Here the goal is a mean nearest-neighbour distance of 2.5262 Å for Zn2TeSe (P-4m2), within 0.0008 Å, and the setting to vary is biaxial strain in the (100) plane. All runs use PET-MAD-S 1.6 in UPET 0.3.1. As for the grid, it covers -0.5, 0, +0.5 and +1 % and nothing in between, since no other settings could be run.

Starting at 0 %, the result is 2.5222 Å. Given that stretching a crystal usually moves its atoms apart and that the result is too low, +1 % is next. That run returned 2.5310 Å. The last two results, joined by a straight line, hit the target at roughly +0.45 %. So next is +0.5 %, giving 2.5265 Å. With that, the target is met within tolerance and no further runs are needed.

If you want to check the numbers, every run is in the table below, in the order of the steps above.

```
strain (%)  mean nearest-neighbour distance (Å)
0                                        2.5222
1                                        2.5310
0.5                                      2.5265
```